For ZrHfSe2S2 (single layer), we want the biaxial strain in its plane that gives a minimum direct gap of 0.664 eV within 0.020 eV. Calculations with PBE in CP2K settle this. Only the settings -1.5, -0.75, 0, +0.75 and +1.5 % are available for runs.

The search begins with a run at 0 %, which gives 0.759 eV. The value is above the target. Since one run gives no direction, we try -1.5 % next, which gives 0.572 eV. A straight line through the two latest results hits the target at about -0.76 %. The closest setting is -0.75 %, with a result of 0.668 eV. This result is close enough to 0.664 eV, so we stop here.